The question was which thickness of a film with (010) faces gave Ge2TeS (Cm) an electron affinity of 4.132 eV, within 0.001 eV. It was answered with calculations using PBEsol in Quantum ESPRESSO 7.5. The set of settings at which runs could be made was restricted to 6, 9.9, 13.9 and 17.9 Å.

A first calculation was made at 9.9 Å. The result was 4.172 eV. The value was above the target. Since one run gave no direction, a second run followed at 6 Å, giving 4.236 eV.

The last step had gone the wrong way, so the next run was made at 13.9 Å, on the other side. It gave 4.132 eV. This was within the tolerance of the target, and the search ended after three runs.